**Locating a crystal with a set minimum direct gap among crystals that contain lutetium**

Among 10 crystals that contain lutetium, a minimum direct gap of 1.0 eV, within 0.1 eV, is sought. Each candidate is calculated in turn with r2SCAN in GPAW. Geometries come from a prior relaxation with PBEsol.

The following table gives the known mean atomic mass of each candidate.

| candidate | structure | mean atomic mass (u) |
|---|---|---|
| LuGa2BiO6 | P4/mmm | 61.94 |
| LuYSc2O6 | P4/mmm | 44.98 |
| NaLuC4 | Cm | 41.00 |
| Lu2AlGaO6 | R3 | 54.26 |
| LuGa2InO6 | R3 | 52.52 |
| LuScO3 | I4/mcm | 53.58 |
| LuYAl2O6 | P-3m1 | 41.38 |
| LuGaAsP | Pmm2 | 87.65 |
| LuSc2AlO6 | P-6m2 | 38.79 |
| LaLuAl2O6 | R32 | 46.38 |

Within crystals that contain lutetium, earlier results show mean atomic mass and minimum direct gap mostly moving in opposite directions, a higher mean atomic mass with a smaller minimum direct gap. This guides the search.

1. First candidate: LuYSc2O6. Its minimum direct gap comes out as 3.0 eV.
2. The value lies above the target, so LuGa2BiO6 is chosen for its higher mean atomic mass, 61.94 u. It yields 2.8 eV.
3. Too high. Next is a crystal with a higher mean atomic mass: LuGaAsP, at 87.65 u. It gives 1.1 eV.

This meets the target within the tolerance, so the search ends here with this crystal.